Screening crystals that contain cadmium for band gap

Calculations with HSE06 in VASP 6.6.1 determine the band gap of 12 crystals that contain cadmium, one at a time, until one comes to 0.94 eV, within 0.08 eV. All calculations use crystal structures relaxed previously with PBE. For each candidate, the mean atomic mass is known in advance:

```
candidate	mean atomic mass (u)
Ba3Ta2CdO9 (P-3m1)	69
Cd5Te4S (R3m)	110
Cd2AsI (P3m1)	107
ZnCd2Te3 (I-4m2)	112
Cd7Te5Se2 (R3m)	113
Zn2CdHgS4 (P3m1)	72
Li2ZnCdAs2 (P-4m2)	57
MgZnCd2Sn4O12 (R3)	49
Cd3HgTe4 (P-43m)	131
Cd3Te2S (I-4m2)	104
ZnCdO2 (Pmc2_1)	52
Mn2ZnCdTe4 (Pm)	100
```

The choice among crystals that contain cadmium is guided by earlier results. Within crystals that contain cadmium, a higher mean atomic mass mostly comes with a smaller band gap.

A first calculation for MgZnCd2Sn4O12 yields 2.91 eV.

Since the value is above the target, Mn2ZnCdTe4 is chosen for its higher mean atomic mass of 100 u. Its result is 1.52 eV.

Linear estimation places the target at a mean atomic mass near 121 u. Among the candidates left, Cd7Te5Se2 lies nearest, at 113 u, and its result is 1.07 eV.

With the value too high, the next candidate is Cd3HgTe4, with a higher mean atomic mass (131 u). It yields 0.93 eV.

The crystal matches the target of 0.94 eV. The search ends after four runs.